Calculations with HSE06 in VASP were used to find the biaxial strain in the (10-10) plane at which InGaZnO4 (R3m) has a density of 6.357 g/cm³, within 0.005 g/cm³. Runs can be performed at 0, +0.5, +1 and +1.5 %, and at no other setting.

The initial run at +1 % resulted in 6.295 g/cm³. So far the result is too low. It is known that stretching a crystal usually lowers its density. The search therefore moves to +0.5 %. There the value is 6.325 g/cm³. A linear estimate from the last two runs places the target near -0.03 %. We used the nearest available setting, 0 %, and obtained 6.356 g/cm³. This lies within the tolerance of the target value. No further runs are needed.